Using LAK in VASP, we calculate the band gap of 16 crystals of space group P4/mmm one by one until one comes within 0.200 eV of 4.277 eV.

We start from the formation energy of the candidates, which earlier calculations have already provided.

| candidate | formation energy (eV/atom) |
|---|---|
| BaHf2PbO6 | -3.345 |
| CaAg2IN | -0.343 |
| BaCaZr2O6 | -3.559 |
| HfTaC2 | -0.900 |
| Na2IBr | -1.743 |
| NaLaHf2O6 | -3.634 |
| Al5Mo3 | -0.181 |
| YAlN2 | -1.083 |
| HfTiPb2O6 | -2.778 |
| SnPbSO2 | -1.156 |
| NaLaSn2O6 | -2.419 |
| Re3W | 0.113 |
| La2AlBiO6 | -2.616 |
| BaMg2Pb | -0.046 |
| BaSrHf2O6 | -3.752 |
| Ba2ZrHfO6 | -3.716 |

The choice is guided by a trend seen in earlier results for crystals of space group P4/mmm: the ones with a higher formation energy mostly have a smaller band gap. The first candidate, BaCaZr2O6, gives 3.898 eV. To bring the value up, we choose a crystal with a lower formation energy, namely BaSrHf2O6 (-3.752 eV/atom). The result is 4.422 eV. This crystal meets the target of 4.277 eV within the tolerance, and the search ends.